We want to find the biaxial strain in the (001) plane at which TiO2 (Fd-3m) has a birefringence of 0.029, within 0.006. The runs are done with PBEsol in VASP. Keep in mind that calculations are available only at -2.4, -1.2, 0, +1.2 and +2.4 %, so the answer has to be one of these settings.

At 0 %, the first calculation yields 0.000. Since the result lies below the target and a single run shows no trend, we add a run at -2.4 %. It gives 0.058.

The linear estimate through the last two runs is about -1.2 %. At -1.2 %, the nearest setting available, the result is 0.028. This meets the target of 0.029 within the tolerance, so no further runs are needed.